The question addressed here is which thickness of a film with (0001) faces brings the surface energy of NbSi2 (P6_422) to 2.50 J/m², to within 0.01 J/m², and it is answered by a series of PBEsol calculations with Quantum ESPRESSO 7.5. Runs are available at 4.4, 8.8, 13.1 and 17.5 Å and at no other setting.

A first calculation at 13.1 Å gives a value of 2.52 J/m².

The first value is above the target, and to learn which direction to take, we perform a second run at 4.4 Å, where the result is 2.37 J/m².

The target is enclosed by the values at 4.4 Å and 13.1 Å. A run at the intermediate setting 8.8 Å gives 2.50 J/m².

That is close enough to the target, so the search stops at this point, having taken three runs.